At what share of Te replaced by I does the film height of InTe (sheet) reach 5.611 Å, within 0.007 Å? Calculations with PBE in VASP 6.6.1 answer the question. The calculations could be run only at 0, 5.56, 12.5 and 25 %.

We start at 12.5 %. The result is 5.670 Å. The result lies above the target. A second run, at 5.56 %, is needed to find the direction. It yields 5.630 Å.

Drawing a straight line through the last two results points to about 2.3 %. The closest setting we can use is 0 %. It gives 5.594 Å. The search ends without a match. Settings 0 % and 5.56 % are neighbours, and the target of 5.611 Å lies between their results. Neither result is within the tolerance, though. The closer of the two is 0 %, at 5.594 Å. A straight line between them would reach the target at about 2.6 %.